## Finding a crystal with a chosen elastic constant C33 among crystals that contain indium

The goal is to find which of 10 crystals that contain indium has an elastic constant C33 of 48.67 GPa, within 10.00 GPa. The elastic constant C33 is calculated with PET-OMAD-S in UPET 0.3.1, one candidate at a time.

Earlier calculations give the mean nearest-neighbour distance for every candidate. We collect them in the following table.

\begin{tabular}{lrr}
\hline
candidate & structure & mean nearest-neighbour distance (Å) \\
\hline
In3SbAs2 & P3m1 & 2.67 \\
Sc4In3N7 & R3m & 2.26 \\
Ga2In3Sb3As2 & R3m & 2.65 \\
MgIn2GeN4 & I-4 & 1.97 \\
Al2GaInBN5 & R3m & 1.82 \\
AlIn2As2N & I-4m2 & 2.34 \\
Ga2InAs3 & I-4m2 & 2.49 \\
In2AuP3 & P3m1 & 2.47 \\
RbInTe2 & I4/mcm & 3.04 \\
ScGa3In2N6 & P3m1 & 1.99 \\
\hline
\end{tabular}

Earlier results for crystals that contain indium show a trend. Those with a larger mean nearest-neighbour distance mostly have a lower elastic constant C33. We use this to guide the choice.

1. The first candidate is Ga2InAs3. Its elastic constant C33 comes out as 87.40 GPa.
2. The last result is above the target. So I looked for a larger mean nearest-neighbour distance. In3SbAs2 has a mean nearest-neighbour distance of 2.67 Å and gives 87.85 GPa.
3. Against the rule of thumb, In3SbAs2 moved the result away from the target. This shows that the mean nearest-neighbour distance is not all that counts. The search is not finished yet. Since the value is too high, the search moves to a larger mean nearest-neighbour distance. The next candidate is RbInTe2, with 3.04 Å. It gives 42.56 GPa.

The result lies within the tolerance. This crystal is the answer, found after three runs.